The task here is to find the share of S replaced by N that brings the lattice parameter a of ZnS (zinc blende) to 5.3329 Å, with a tolerance of 0.0100 Å. The answer comes from calculations with PBE using VASP. Calculations are available only at the following settings: 0, 6.25, 12.5 and 25 %.

We start at 6.25 % and obtain 5.3887 Å.

This is too high, and a single run does not show which way to go. So a second run is made at 25 %. It gives 5.2181 Å.

From a straight line through the two most recent results, the target lies at about 12.4 %. So the next run is at 12.5 %, the nearest available setting. It gives 5.3308 Å.

The result lies within the tolerance, so no further runs are needed.